The goal was to identify which of 10 crystals of space group R3m has a band gap of 1.5 eV to within 0.1 eV. For this purpose, the band gap was calculated with HLE17 in VASP, one candidate after another. Structural relaxation had been carried out separately with r2SCAN before the properties were computed. The known values of the mean atomic mass for the candidates are collected in the following table.

```
candidate	mean atomic mass (u)
Al3GaInN5	33.55
AlSbO3	39.35
Al3Ga2As3P2	50.71
Al3GaInP5	42.04
Al3GaInSb5	87.43
Mg2Cd2HgTe5	111.20
InTlSe2	119.29
AlN	20.49
Al3GaInAs5	64.01
AlInAsP	61.92
```

The choice of candidates was guided by earlier results for crystals of space group R3m, in which a higher mean atomic mass mostly goes together with a smaller band gap. We began with Al3GaInP5, for which the calculation yields 1.7 eV. The value exceeds the target, and we therefore selected Al3Ga2As3P2, whose mean atomic mass of 50.71 u is higher. Its calculation gives 1.7 eV. This is above the target, so we turned to a crystal with a higher mean atomic mass, namely Al3GaInAs5 (64.01 u), which gives 0.7 eV. Going by a linear estimate through the last two results, the target lies at a mean atomic mass near 53.37 u. Among the remaining crystals, AlInAsP is closest with 61.92 u, and it gives 1.6 eV. For AlInAsP, we obtain 1.6 eV, which meets the target, so no further candidates were calculated beyond the four runs already made.